Among 9 crystals of three elements, we look for one with a minimum direct gap of 3.590 eV, to within 0.100 eV. Calculations use revTPSS in VASP, one candidate per run. Before these calculations, the structures were relaxed with r2SCAN. For each candidate, the mean atomic mass is known in advance:

| candidate | mean atomic mass (u) |
|---|---|
| AgBiSe2 (R-3m) | 118.70 |
| Ti2N2O (Cc) | 27.95 |
| ScTaO4 (I4_1/a) | 48.32 |
| MgAl2C2 (P-3m1) | 20.46 |
| LiSi2N3 (Cmc2_1) | 17.52 |
| Mg3Al2N4 (C2/c) | 20.32 |
| YAl5N6 (P-3m1) | 25.65 |
| AgAuF4 (I4/mcm) | 63.47 |
| ZrHfO4 (I4_1/amd) | 55.62 |

We choose candidates with one rule in mind: in earlier results for crystals of three elements, those with a higher mean atomic mass mostly had a smaller minimum direct gap.

1. The first candidate is LiSi2N3, with a minimum direct gap of 5.715 eV.
2. The last value is too high. A higher mean atomic mass points to ZrHfO4, at 55.62 u, which gives 3.572 eV.

The result is close enough to 3.590 eV, so we have found the crystal we were after.